This work finds, by PBEsol calculations with GPAW, the thickness of a film with (10-11) faces for which the density of states near the Fermi level of Y2C (R-3m) equals 1.03 states/eV per atom to within 0.02 states/eV per atom. The accessible settings are limited to 6.1, 9.1, 12.2 and 15.2 Å.

Starting from 6.1 Å, the result is 1.34 states/eV per atom. Here the first setting, taken from one end of the range, gave too high a result. Consequently, the search moves to 12.2 Å, which gives 0.99 states/eV per atom. The target lies between the results at 6.1 Å and 12.2 Å, so 9.1 Å is next. It gives 1.04 states/eV per atom. The result agrees with the target of 1.03 states/eV per atom within the tolerance, and the search is complete.

The complete sequence of calculations is summarized in the following table, in order of execution.

| thickness (Å) | DOS within 0.2 eV of the Fermi level (states/eV per atom) |
|---|---|
| 6.1 | 1.34 |
| 12.2 | 0.99 |
| 9.1 | 1.04 |